## Picking a crystal from crystals of space group R3m by its density

Which of 12 crystals of space group R3m had a density of 4.22 g/cm³, within 0.20 g/cm³? To find out, we calculated the density of one candidate at a time, using PET-MAD-S 1.6 in UPET 0.3.1. The mean atomic mass of each candidate was known beforehand and is listed below.

| candidate | mean atomic mass (u) |
|---|---|
| TiTaCN | 63.7 |
| Zn4CdS5 | 53.4 |
| Zr4SeS7 | 55.7 |
| GePb5C2 | 141.6 |
| Al4Cd2Se7S | 65.5 |
| Ga2PN | 46.1 |
| CaTi2PbO6 | 43.9 |
| HfNb2VC4 | 57.9 |
| NaMoSO | 41.7 |
| CaScGaN2 | 36.6 |
| GaIn3As4 | 89.2 |
| NaScNCl | 29.4 |

From earlier results we knew that, for crystals of space group R3m, the density mostly rose with the mean atomic mass. So when we needed a higher density, we looked at candidates with a higher mean atomic mass.

We started with CaTi2PbO6. Its density was 6.06 g/cm³. This was too high, so next we chose a crystal with a lower mean atomic mass: NaScNCl, whose mean atomic mass is 29.4 u. It gave 3.06 g/cm³. From a linear estimate through the last two points, the target lay near a mean atomic mass of 35.0 u. The nearest candidate left was CaScGaN2, with 36.6 u. Its result was 4.32 g/cm³. This crystal met the target of 4.22 g/cm³ within the tolerance, so we stopped.